# Finding the biaxial strain in the (100) plane for a target strain normal to the plane in La2ZnPd2Sn (Pc)

The task is to find the biaxial strain in the (100) plane that gives La2ZnPd2Sn (Pc) a strain normal to the plane of 2.539 %. The result may differ from the target by 0.300 %. Each run uses r2SCAN in the unnamed plane-wave code. Runs can be carried out at -2.4, -1.2, +1.2 and +2.4 % and at no other settings.

We begin with a run at -2.4 %. This gives 3.093 %. At this point the value is too high. The relevant fact is that a crystal that is stretched in a plane usually gets thinner across it. This points to +1.2 % as the next setting. The run gives -1.730 %. Between -2.4 % and +1.2 % the value crosses the target. The next setting, -1.2 %, lies in that range. It yields 1.521 %. No available setting meets the target. The results for -2.4 % and -1.2 % lie on either side of 2.539 %. Both miss the tolerance. The closest is -2.4 %, which gives 3.093 %. Straight-line interpolation puts the target at about -2.0 %.